**Identification of a crystal with a given volume per atom among crystals that contain aluminium**

Among 8 crystals that contain aluminium, one is sought whose volume per atom equals 12.2 Å³ to within 0.3 Å³. Candidates are calculated in turn with MACE-MPA-0, using MACE 0.3.16. Each candidate is listed below with its mean atomic mass, a quantity already known:

| candidate | structure | mean atomic mass (u) |
|---|---|---|
| Al2Ga3InN6 | Cm | 38.5 |
| Ti4Al3C6 | P6_3/mmc | 26.5 |
| AlIn3SbN3 | R3m | 66.9 |
| MgAlGa3CdS8 | R3m | 45.0 |
| HfAl | Pmma | 102.7 |
| AlNiCu | P3m1 | 49.7 |
| AlCuC2O6 | R-3 | 21.1 |
| KAlSn2O6 | P4/mmm | 39.9 |

Within crystals that contain aluminium, earlier calculations show that a larger volume per atom mostly accompanies a higher mean atomic mass. Candidates are chosen with this in mind.

HfAl is calculated first and gives 18.5 Å³. This is too high, so a crystal with a lower mean atomic mass is taken next: AlIn3SbN3, whose mean atomic mass is 66.9 u. It gives 18.1 Å³. Since the value is too high, Ti4Al3C6 is calculated next, its mean atomic mass (26.5 u) being lower. The result is 10.8 Å³. The last two results, joined by a straight line, suggest a mean atomic mass of about 34.2 u. Among the candidates not yet calculated, Al2Ga3InN6 (38.5 u) is closest. It gives 12.0 Å³. Its value lies within the tolerance, and this crystal is accordingly the one that was sought. The search required four runs.